The aim is to find, among 13 crystals of space group Pmm2, one with a volume per atom of 27.8 Å³ to within 0.8 Å³. I compute the volume per atom for one candidate at a time using SevenNet-0 in SevenNet.

Below, the candidates are listed with their mean atomic mass, which is already known.

```
candidate    mean atomic mass (u)
ScAlIn2N4                      45
ZnCd2TeSeS                     88
TiV3O8                         27
NbCr2MoN4                      44
CoNiSiGe                       55
TiVCo2                         54
AlGa3Sb2P2                     68
YZrHf2                        134
Cd2Hg2Te3Se                   136
In2AsP                         84
Sn8Te3Se3S2                   102
ScTaSn2O6                      56
NbMoN2                         54
```

Since earlier results for crystals of space group Pmm2 mostly pair a higher mean atomic mass with a larger volume per atom, I use the mean atomic mass to pick which candidate to try.

For the first candidate, TiVCo2, the calculation gives 12.5 Å³. Since the value is too low, the next candidate should have a higher mean atomic mass. I take Sn8Te3Se3S2 (102 u), which yields 29.9 Å³. Following a straight line through the last two results, the target should lie near a mean atomic mass of 96 u. The closest remaining candidate, ZnCd2TeSeS at 88 u, gives 28.4 Å³. This crystal is the one sought, as its value is close enough to 27.8 Å³ to meet the tolerance.